**Locating a target bulk modulus within a set of crystals that contain calcium**

The aim was to identify, among 13 crystals that contain calcium, a crystal whose bulk modulus is 103.54 GPa to within 5.00 GPa, with each candidate calculated in turn by MACE-MPA-0 in MACE.

For each candidate, the table below gives the volume per atom obtained in earlier calculations.

| candidate | structure | volume per atom (Å³) |
|---|---|---|
| CaHgGeSe3 | P-6 | 32.924 |
| SrCaO4 | I422 | 13.089 |
| CaNi3C | Pm-3m | 12.365 |
| Ca3ZnO | Pm-3m | 22.810 |
| Ca3Au8 | Im-3m | 23.318 |
| CaZnTeSe | P3m1 | 33.233 |
| Ba2CaWO6 | Fm-3m | 15.474 |
| CaLi6Cl8 | Fm-3m | 19.452 |
| RbCaYTe3 | Cmcm | 39.590 |
| BaCaSn2O6 | Fm-3m | 14.071 |
| Ca2LaIrO6 | R-3 | 14.367 |
| CaNbNO2 | P4mm | 13.869 |
| CaTaB4C4 | P4/m | 8.982 |

In earlier results for crystals that contain calcium, crystals with a larger volume per atom mostly had a lower bulk modulus, which guides the selection here.

The first candidate is BaCaSn2O6, with a calculated bulk modulus of 142.97 GPa. The value lies above the target, and the next candidate, CaLi6Cl8, has a larger volume per atom of 19.452 Å³. It yields 30.18 GPa. A linear estimate from the last two results places the target near a volume per atom of 15.952 Å³. The closest remaining candidate is Ba2CaWO6, with 15.474 Å³. It gives 107.53 GPa. Since this lies within the tolerance, this crystal is the one that was looked for, and three runs were needed in all.